### Crystals that contain oxygen screened for a prescribed elastic constant C11

Among 10 crystals that contain oxygen, the one with an elastic constant C11 of 273 GPa, within 10 GPa, is sought. The elastic constant C11 is calculated with SevenNet-l3i5+D3(BJ) in SevenNet 0.13.0 for one candidate at a time.

For each candidate, the formation energy obtained in earlier calculations is shown below.

| candidate | formation energy (eV/atom) |
|---|---|
| ScIn3O6 (R3) | −2.12 |
| Li2TaOF5 (P3_1) | −3.13 |
| BNO4 (I-4) | −0.80 |
| SrZn3O4 (R-3m) | −1.63 |
| MgSn2PbO4 (I4mm) | −1.53 |
| ScZn3GaO6 (R3m) | −1.94 |
| LuAl3O6 (R-3) | −3.17 |
| LaAgTeO (P3m1) | −1.53 |
| Y2ScInO6 (R3) | −3.11 |
| Zr3Hf2O10 (R-3m) | −3.43 |

Earlier results for crystals that contain oxygen show that those with a higher formation energy mostly have a lower elastic constant C11. This is used to guide the choice of candidates.

1. For MgSn2PbO4, the first candidate, the calculated elastic constant C11 is 144 GPa.
2. This result is below the target, so a crystal with a lower formation energy is taken next: Y2ScInO6, whose formation energy is −3.11 eV/atom. It gives 268 GPa.

The search ends here, since this crystal reaches the target of 273 GPa within the tolerance after two runs.